Which of 12 crystals that contain gallium has a formation energy of −1.90 eV/atom, within 0.07 eV/atom? The formation energy is calculated for one candidate at a time, with MACE-MPA-0 in MACE.

The volume per atom of each candidate, known from earlier calculations, is listed in the following table.

```
candidate,structure,volume per atom (Å³)
ZnGaCuIr,I-4m2,13.7
GaSbN2,P3m1,17.3
Ga3As2P,Cc,22.6
Sc3GaIn2N6,R3,14.4
AlGaIn2N4,P3m1,13.5
La2TiGaO6,P4/mmm,12.2
Ga3InO6,R-3,10.8
Li2TaVGa2S8,C2/m,19.3
AlGa2N3,Cmc2_1,11.4
ScGaBN3,P3m1,10.5
MgGa2As2,R-3m,21.7
Li2GaRhO4,P-3m1,11.9
```

For crystals that contain gallium, earlier results indicate that the volume per atom and the formation energy mostly rise together. Candidates were therefore chosen on this basis.

1. MgGa2As2 is calculated first. A formation energy of −0.33 eV/atom is obtained.
2. With the result too high, Sc3GaIn2N6 is taken next, as its volume per atom of 14.4 Å³ is smaller. It gives −0.91 eV/atom.
3. A crystal with a smaller volume per atom is required, as the last value is too high. Ga3InO6, whose volume per atom is 10.8 Å³, yields −1.89 eV/atom.

The target of −1.90 eV/atom is matched within the tolerance by this crystal, and the search was closed after three runs.